Which pressure gives O (C2/m) the density I want

I wanted the pressure at which O (C2/m) has a density of 2.109 g/cm³, to within 0.030 g/cm³. To find it, I ran HSE06+D3 in VASP. The only settings available for runs are 0, 1.5, 3, 4.5 and 6 GPa.

The first run, at 0 GPa, gives 1.409 g/cm³. The result so far is too low. Since pressure raises the density, I moved to 1.5 GPa, which gives 1.702 g/cm³. From a linear estimate over the last two runs, the target should be near 3.6 GPa. The nearest setting I can use is 3 GPa: 1.876 g/cm³.

By a straight line through the two latest results the target lies at about 5.0 GPa. At 4.5 GPa, the closest available, I get 2.002 g/cm³. The linear estimate from the last two points is about 5.8 GPa. I ran the closest available setting, 6 GPa, and got 2.108 g/cm³. That is within the tolerance, so the search ends here.